### Finding a target effective electron mass among crystals of three elements

Among 15 crystals of three elements, we look for one that reaches an effective electron mass of 0.71 mₑ, within 0.03 mₑ, calculating each candidate with WC in FLEUR MaX-R8.1. A relaxation with PBEsol precedes these calculations and supplies the structures.

For each candidate, the minimum direct gap is already known from earlier calculations:

\begin{tabular}{lrr}
\hline
candidate & structure & minimum direct gap (eV) \\
\hline
InBN2 & P-4m2 & 0.8 \\
GaB2P3 & Imm2 & 0.7 \\
KYO2 & R-3m & 4.2 \\
GaAlN2 & P-4m2 & 2.8 \\
NaLi2Sb & Heusler & 1.7 \\
AlInAs2 & R3m & 0.5 \\
Y2GaN3 & I4/mmm & 0.7 \\
Li4NCl & R-3m & 1.9 \\
Ga2InP3 & P3m1 & 0.9 \\
Sc5InN6 & P2/m & 0.5 \\
Al3Sb2As & P3m1 & 0.4 \\
GaIn3P4 & P-43m & 0.7 \\
Ba2RuH6 & Fm-3m & 2.1 \\
Ca2AsCl & P3m1 & 1.7 \\
NaLi2P & Heusler & 2.4 \\
\hline
\end{tabular}

To choose among the candidates, the search uses what earlier results show for crystals of three elements, namely that a larger minimum direct gap mostly comes with a larger effective electron mass. Starting with Ca2AsCl, we find an effective electron mass of 0.32 mₑ. The value falls short, so the search moves to a larger minimum direct gap. GaAlN2, at 2.8 eV, returns 0.25 mₑ. The value for GaAlN2 moves the wrong way. Clearly the minimum direct gap is not all that counts. A larger minimum direct gap should raise the value, so we try KYO2 (4.2 eV) and find 0.69 mₑ. This value meets the target of 0.71 mₑ, so the search has found its crystal.